Find the thickness of a film with (11-20) faces at which ZnTe (P6_422) has a mean nearest-neighbour distance of 2.6102 Å, within 0.0020 Å. The runs use PET-OMat-S in UPET. Runs are possible only at 5, 7.1, 9.2 and 11.4 Å.

The first run, at 11.4 Å, gives 2.6417 Å. Since the first run sat at the end of the range and came out too high, the search can move in one direction only. Step: 7.1 Å, giving 2.6231 Å.

Not far enough yet. The next run, further along at 5 Å, gives 2.6098 Å. This matches 2.6102 Å within the tolerance, which ends the search.